Question: which biaxial strain in the (110) plane gives Cu2HgGeS4 (I-42m) an in-plane stress of -0.63 GPa, within 0.10 GPa? It is answered by runs with r2SCAN+SOC in the unnamed code. The setting must be one of -1, -0.5, +0.5 and +1 %, as no other runs are possible.

Run one is made at +0.5 % and gives 0.67 GPa. Known from physics: more stretching needs more tensile stress. With the current value too high, the search moves to -1 % and obtains -1.39 GPa.

Drawing a straight line through the last two results puts the target at about -0.45 %, so -0.5 % is run next and gives -0.69 GPa. Since this lies within the tolerance of the target value, no further runs are needed.